Which of 12 crystals of space group Amm2 has an effective hole mass of 0.62 mₑ, within 0.06 mₑ? I calculated the effective hole mass with mBJ in VASP, one candidate at a time. The crystal structures come from an earlier relaxation with r2SCAN.

Earlier calculations give the band gap of all candidates, as listed below.

```
candidate,band gap (eV)
Li8GeSnO8,5.19
Sc3Al2InN6,2.56
Sc6AlGa3N10,1.42
BaTi2SnO6,1.97
CsLuTi2O6,3.30
BaCaSn2O6,2.61
NbAlPb2O6,1.92
Sc2Al3InN6,2.45
Sc6Al3InN10,1.21
CaZn3O4,3.11
SrCaHf2O6,5.34
KScSn2O6,3.10
```

I relied on a trend seen in earlier results for crystals of space group Amm2: where the band gap is larger, the effective hole mass is mostly larger as well.

A first run for BaCaSn2O6 gives 1.68 mₑ. Too high, so I looked for a smaller band gap and took Sc6AlGa3N10 (1.42 eV). The result is 0.41 mₑ. A straight line through the last two results puts the target at a band gap of about 1.62 eV. Of the remaining candidates, NbAlPb2O6 comes nearest, at 1.92 eV. It gives 0.60 mₑ. This is the crystal sought, with a value that matches 0.62 mₑ within the tolerance.